Using PBE in GPAW 26.7.0, the band gap is calculated candidate by candidate until one of the 12 crystals of space group C2 comes within 0.1 eV of 3.2 eV. For the crystal structures, a prior relaxation with LDA was used. Already available for all candidates is the mean atomic mass, given in this table.

```
candidate	mean atomic mass (u)
Cu2NCl	44
SnSiO4	35
Ta2Nb2Bi3As	156
ScSbTe3	110
Cu2BrN	55
CdHg5Te6	157
Sc2AlGaIn2N6	42
Cs2GaFeS4	65
Mg5CdTe6	83
Li2TaNbO6	38
BiSbTe3	143
Si2CO6	18
```

The choice of candidates follows a pattern seen in earlier results for crystals of space group C2: a higher mean atomic mass mostly comes with a smaller band gap.

The search begins with Cs2GaFeS4, which gives 0.8 eV. With the result too low, SnSiO4 follows, having a lower mean atomic mass of 35 u. It gives 3.2 eV. With this result, the search has found its crystal.